## Search for a target band gap among sheets that contain zirconium

Among 10 sheets that contain zirconium, a crystal with a band gap within 0.06 eV of 1.05 eV is sought. Each candidate is calculated in turn with r2SCAN+rVV10, using VASP.

Values of the mean nearest-neighbour distance for all candidates were available from earlier calculations and are collected below.

```
candidate                    form  mean nearest-neighbour distance (Å)
ZrHfSn2Te8           single layer                               2.8967
ZrI2                 single layer                               2.9380
ZrHfSn2Se8           single layer                               2.6684
ZrSiTe                   2 layers                               2.7843
ZrSeS       turned 180°, S over S                               2.6083
ZrCl                 single layer                               2.6352
ZrHfTe2S2                2 layers                               2.6528
ZrMoTe2Se2               2 layers                               2.6636
ZrS2                     3 layers                               2.5662
ZrHfSn2S8            single layer                               2.5379
```

For sheets that contain zirconium, earlier results indicate that the band gap is mostly smaller where the mean nearest-neighbour distance is larger. The choice of candidates follows this.

1. We start with ZrHfSn2S8, which gives 1.65 eV.
2. This lies above the target. With its larger mean nearest-neighbour distance of 2.6636 Å, ZrMoTe2Se2 is calculated next and gives 0.00 eV.
3. From a straight line through the two latest results, the target corresponds to a mean nearest-neighbour distance of roughly 2.5836 Å. Among the remaining crystals, ZrS2 (2.5662 Å) is closest. Its result is 1.42 eV.
4. Joining the last two results by a straight line gives about 2.5916 Å as the mean nearest-neighbour distance for the target. ZrSeS, with 2.6083 Å, is nearest among those left and gives 1.01 eV.

This crystal meets the target of 1.05 eV within the tolerance, and the search stops.